### Looking through crystals that contain silicon for a set mean nearest-neighbour distance

Here are 11 crystals that contain silicon. We want one whose mean nearest-neighbour distance comes to 2.3600 Å, within 0.0300 Å. Candidates are calculated one after another with MACE-MPA-0 in MACE. For every candidate, the mean atomic mass is already known:

| candidate | mean atomic mass (u) |
|---|---|
| Co5Ru3Si8 (Cm) | 51 |
| ZrPt7Si8 (Pm) | 105 |
| SiGeSn2O8 (P-1) | 39 |
| Ge2SiN4 (I-42d) | 33 |
| Pt5RuSiGe2 (Pm) | 139 |
| SiO2 (Cm) | 20 |
| Pd2SiGe (Cm) | 78 |
| Ni8SiGe3 (P-6m2) | 60 |
| HfTi3Ni4Si4 (P-43m) | 56 |
| Cd7Si (P4/mmm) | 102 |
| Ni3PtSi4Ge4 (I4/mmm) | 65 |

Past calculations on crystals that contain silicon point to a trend. A higher mean atomic mass mostly comes with a larger mean nearest-neighbour distance. This guides the choice of candidates. We start with HfTi3Ni4Si4. The calculation gives 2.4143 Å. The result is too high. The next pick is Co5Ru3Si8, with a lower mean atomic mass of 51 u. It returns 2.3359 Å. This crystal is the one the search was looking for.